### Search over pressure for a specified volume per atom of ZrPtGe (half-Heusler)

This memo sets out a search for the pressure giving ZrPtGe (half-Heusler) a volume per atom of 18.527 Å³ within 0.030 Å³, using PBEsol calculations in Quantum ESPRESSO. For this study, calculations are possible at 0, 2, 4 and 6 GPa and at no other setting.

The first run, at 4 GPa, gives 18.727 Å³. The value so far is too high. Since pressure lowers the volume per atom, the next setting is 6 GPa, on the side this indicates. It gives 18.522 Å³.

The result is within tolerance of the target of 18.527 Å³, and the search closes here. An interpolation between the results places an exact 18.527 Å³ at about 5.95 GPa.